## Matching a wanted band gap within a set of crystals that contain gallium

Here we have 14 crystals that contain gallium. We want one whose band gap is 4.0 eV, give or take 0.1 eV. The runs use LDA in GPAW, one candidate at a time. The structures used here come from an earlier relaxation with PBE.

We start from the mean atomic mass, which is known for all candidates:

```
candidate,mean atomic mass (u)
Ti2GaFe3 (P6_3/mmc),55.5
LiGaF4 (R-3m),25.4
Sc2Ga3InN6 (Amm2),41.5
GaIn3Te4 (I422),115.6
AlGa4P5 (Cm),46.1
GaHO2 (Pa-3),25.7
Ga2Pt3Sb2 (C2/m),138.3
AlGa7SbP7 (Cm),53.4
Ga2Ge2Te5 (Cm),102.5
Al3GaIn2N6 (Cm),38.7
AlGa5P6 (P3m1),46.8
Ti4Ga2FeCo5 (Amm2),56.8
AlGaInP3 (Imm2),50.7
GaAlN2 (Pmn2_1),31.2
```

The mean atomic mass helps us here. In earlier results for crystals that contain gallium, crystals with a higher mean atomic mass mostly had a smaller band gap. The first candidate is AlGaInP3. Its band gap comes out as 1.2 eV. This lies below the target. So we move to a lower mean atomic mass. LiGaF4 has 25.4 u and gives 4.0 eV. That is close enough. LiGaF4 gives 4.0 eV, which matches the target of 4.0 eV.